The target is a transverse speed of sound of 1.81 km/s, with a tolerance of 0.04 km/s. We compute candidates from 13 crystals that contain copper one after the other, using EAM in LAMMPS.

The table below lists the volume per atom of each candidate from earlier calculations.

| candidate | structure | volume per atom (Å³) |
|---|---|---|
| Co4NiCu5 | Cm | 11.5 |
| Co2CuAg | P4mm | 13.1 |
| CoCuAg2 | P4mm | 14.5 |
| Cu3AgPt | Cm | 13.3 |
| CoNiCu2 | R-3m | 11.4 |
| CoNi6Cu | P4/mmm | 11.0 |
| CoNi2Cu | P4mm | 11.2 |
| TiTaCu | P4/nmm | 16.2 |
| Cu2AgPt | R-3m | 13.9 |
| Fe2CoCu | Cmmm | 11.7 |
| Co2NiCu | R-3m | 11.2 |
| CoCu3Pt2 | P3m1 | 12.4 |
| Co3NiCu2 | C2/m | 11.3 |

Among crystals that contain copper, a larger volume per atom has mostly gone together with a lower transverse speed of sound in earlier results, and the search makes use of this.

For CoNiCu2, the first candidate, we obtain a transverse speed of sound of 2.76 km/s. The result lies above the target. We move to a larger volume per atom and choose Cu2AgPt (13.9 Å³), which yields 1.83 km/s. That is within the tolerance, so the search has found its crystal.